### Search among point defects in crystals that contain sulfur for a given maximum gap near the Fermi level

Candidates are drawn from 9 point defects in crystals that contain sulfur, and for each in turn the maximum gap near the Fermi level is calculated with r2SCAN+D3(BJ) in the unnamed code. The aim is a value of 3.257 eV, within 0.080 eV.

The distance to the site's neighbours of each candidate is known from earlier calculations and is listed below.

```
candidate	crystal structure	defect	mean distance to neighbours (Å)
HfS3	P2_1/m	Sb-doped, cell of 32 atoms	2.870
Al3Ga5Se4S4	P3m1	Sb-doped, cell of 48 atoms	2.573
ZnGa2S4	P-42m	Ag-doped, cell of 28 atoms	2.461
SiS2	P2_1/c	6.25% In	2.457
ZrSeS	C2/m	P-doped, cell of 36 atoms	2.549
TiS2	CdI2 type	5.56% Br	2.670
In2Ag2Se3S	C2	Cl-doped, cell of 32 atoms	2.795
WMoSeS3	P3m1	V-doped, cell of 24 atoms	2.362
Sc2S3	Fddd	Sb-doped, cell of 40 atoms	2.897
```

Earlier results for point defects in crystals that contain sulfur show that those with a larger distance to the site's neighbours mostly have a smaller maximum gap near the Fermi level. This guides the choice of candidate. Starting with Sb-doped Sc2S3, one obtains 0.260 eV. The result falls short of the target. The next candidate is therefore SiS2 with 6.25% In, whose distance to the site's neighbours is smaller at 2.457 Å, and it yields 3.283 eV. That result is within the tolerance, and this crystal is therefore the one sought.